# Cu2SiS3 (Cmc2_1) and the biaxial strain in the (001) plane needed for a target volume per atom

This search asks which biaxial strain in the (001) plane gives Cu2SiS3 (Cmc2_1) a volume per atom of 17.34 Å³, to within 0.03 Å³. Each step is a SevenNet-l3i5 calculation in SevenNet 0.13.0. Only the settings -3, -2, -1 and 0 % are available for calculation.

Starting at 0 %, we get 17.79 Å³. So far the result is too high, and physics points the way: stretching a crystal usually gives it more volume. The search therefore tries -1 % and obtains 17.57 Å³. A linear estimate places the target around -2.0 %. We take the nearest setting, -2 %, and obtain 17.35 Å³. That is within the tolerance, so the search stops here.